# Setting the mean nearest-neighbour distance of Cs3I2Br (I4/mmm) through the choice of biaxial strain in the (001) plane

Target: a mean nearest-neighbour distance of 3.7338 Å for Cs3I2Br (I4/mmm), give or take 0.0030 Å. The setting to find is the biaxial strain in the (001) plane. Calculations are done with r2SCAN in GPAW 26.7.0. The available settings are -2.25, -1.5, -0.75 and 0 %. There are no runs at any other setting.

The first calculation, at 0 %, yields 3.7631 Å. We know that stretching a crystal usually moves its atoms apart. With the current value too high, that points to −0.75 %, and the run there gives 3.7507 Å. A straight line through the last two runs reaches the target at about −1.77 %. The nearest available setting is −1.5 %, which gives 3.7389 Å. Same direction, one step further: −2.25 %, with 3.7263 Å. The search ends without a match. The target of 3.7338 Å falls between the results for −2.25 % and −1.5 %, which are neighbours, but both miss the tolerance. −1.5 % comes closest with 3.7389 Å. Interpolating linearly gives about −1.80 % for the target.